### Determination of the pressure at which GaCuO2 (I4mm) attains a specified Fermi velocity

At which pressure does the Fermi velocity of GaCuO2 (I4mm) come to 3.9 ×10⁵ m/s, to within 0.1 ×10⁵ m/s? This is answered here by LDA calculations using CP2K 2026.2. The crystal structures were relaxed beforehand with r2SCAN+D3(BJ). Runs are limited to the following settings: 0, 4, 8, 12 and 16 GPa.

At 0 GPa, a value of 3.6 ×10⁵ m/s is obtained.

The first run was made at an extreme of the available settings, and the value obtained was too low. Only the settings on one side therefore remain, and 4 GPa is taken next. It gives 3.9 ×10⁵ m/s. With this result inside the tolerance, the search is complete after two runs.